## Searching among films that contain arsenic for a target minimum direct gap

Among 9 films that contain arsenic, we look for a minimum direct gap of 0.75 eV, within 0.05 eV. The minimum direct gap of each candidate is calculated in turn, with r2SCAN+D3(BJ)-ATM in the unnamed code. Earlier calculations provide the mean nearest-neighbour distance for all candidates, listed here.

```
candidate         crystal structure    film  mean nearest-neighbour distance (Å)
Ga2SbAs(11-20)                 P3m1   4.2 Å                               2.4440
Ga2InAs3(100)                  Imm2  10.2 Å                               2.4646
In2AgAsSe2(100)               I-4m2   4.3 Å                               2.5449
AlInSbAs(11-20)                P3m1  15.3 Å                               2.5396
In4AsP3(11-20)                 P3m1   4.2 Å                               2.4995
Ga2BSbAs2(11-20)               P3m1   3.9 Å                               2.2310
AlGaIn4As6(010)                  Cm  18.9 Å                               2.5137
Al6As5P(10-10)                 P31m  12.1 Å                               2.4005
BaCd2As2(10-11)               P-3m1  13.9 Å                               2.7988
```

We can use what is known about films that contain arsenic. In earlier results, those with a larger mean nearest-neighbour distance mostly had a smaller minimum direct gap, and we choose the next candidate accordingly. The search starts at Al6As5P(10-10), and the minimum direct gap we obtain is 2.04 eV. To bring the result down, we pick a crystal with a larger mean nearest-neighbour distance, namely BaCd2As2(10-11) at 2.7988 Å. The calculation gives 0.72 eV. So this crystal fits the target within the tolerance, and we stop here.